At which biaxial strain in the (001) plane does the volume per atom of TaNbN2 (Imm2) come to 11.171 Å³, within 0.020 Å³? The following runs with PET-OMat-S in UPET 0.3.1 settle this. Calculations are available only at the following settings: 0, +0.8, +1.6 and +2.4 %.

The search begins with a run at 0 %, which gives 11.035 Å³.
The current value is too low. Since stretching a crystal usually gives it more volume, the next setting has to lie on the side that corrects this, which is +0.8 %. It gives 11.164 Å³.
This meets the target within the tolerance, and the search is complete after two runs.